Calculations with HSE06@PBE in GPAW serve to find the biaxial strain in its plane that brings the band gap of BiSbTe3 (single layer) to 1.071 eV, to within 0.007 eV. The crystal structures had been relaxed beforehand with PBEsol. Calculations are available only at -0.75, 0, +0.75 and +1.5 %, so the answer must be chosen from these settings.

Starting at 0 % gives 1.184 eV. The value is above the target. As a single point gives no direction, the next run is at +1.5 %, which yields 1.070 eV. With this result inside the tolerance, the search stops.